Task: find the pressure at which HfTiO4 (I-4m2) has a lattice parameter c of 10.069 Å ± 0.020 Å, using PBE+U in SIESTA. Runs can be done only at 0, 5, 10 and 15 GPa.

The first run, at 0 GPa, gives 10.211 Å. So far the result is too high, and pressure usually shortens the lattice parameters. The search therefore moves to 10 GPa and obtains 9.889 Å. A linear estimate based on the last two runs gives about 4.4 GPa. The closest setting available is 5 GPa, with 10.056 Å. That meets the target 10.069 Å within the tolerance. Search complete after three runs.